**Finding a suitable minimum direct gap among crystals of space group Pm**

We ask which of 13 crystals of space group Pm has a minimum direct gap of 1.46 eV, within 0.05 eV. The minimum direct gap is calculated with r2SCAN in VASP, one candidate at a time. Structural relaxation had been carried out beforehand with r2SCAN+rVV10, and these structures were used without change. Each candidate's mean atomic mass, known beforehand, appears in the table below.

```
candidate	mean atomic mass (u)
Ge2Sn2Se3S	81.5
Pb4Bi4Te5Se5	149.9
CdSn5S6	74.9
Ge3PbS4	69.2
Mg2ZnSn3O6	47.2
WMoO6	47.0
Mg2ZnGe3O6	35.7
Ge3SnTeSe3	87.6
GeSnTeSe	99.5
Mo4Te7Se	113.0
Ge3PbSe4	92.6
W4Te7Se	142.3
Ge3PbTe4	116.9
```

Within crystals of space group Pm, earlier results link a higher mean atomic mass to a smaller minimum direct gap in most cases, which offers a guide for the search. The search starts with Ge3SnTeSe3, whose minimum direct gap is found to be 0.80 eV. This is too low, so a crystal with a lower mean atomic mass is chosen next: Mg2ZnSn3O6, with a mean atomic mass of 47.2 u. It gives 1.63 eV. As the value is too high, the next candidate should have a higher mean atomic mass. For Ge3PbS4, with 69.2 u, the calculation gives 1.48 eV. Since this result falls within the tolerance, this is the crystal that was sought, found after three runs.